**Finding a crystal with a chosen volume per atom among crystals that contain chromium**

Among 10 crystals that contain chromium, which one reaches a volume per atom of 11.8 Å³, within 0.6 Å³? We calculate the volume per atom with PET-OMat-S+D3(BJ) in UPET, candidate by candidate. The candidates and their known mean atomic mass:

```
candidate          mean atomic mass (u)
K3Cr2AgO8 (P-3m1)                    33
K3LiCr2O8 (P-3m1)                    25
CrSiTe3 (R-3)                        93
CrSbO4 (Cmcm)                        40
CrSi2 (P6_222)                       36
LiCrO2 (C2/m)                        23
CrGeTe3 (R-3)                       101
K3NaCr2O8 (P-3m1)                    27
CrPO4 (Cmcm)                         24
CrMoSO5 (Pm)                         33
```

Earlier results on crystals that contain chromium help here. Where the mean atomic mass is higher, the volume per atom is mostly larger. The next candidate is chosen on this basis. First candidate: LiCrO2, with a volume per atom of 8.9 Å³. The last result is too low. So the next candidate has a higher mean atomic mass: CrSi2, at 36 u. It gives 11.5 Å³. This is the crystal we were looking for. Its result matches the target, 11.8 Å³.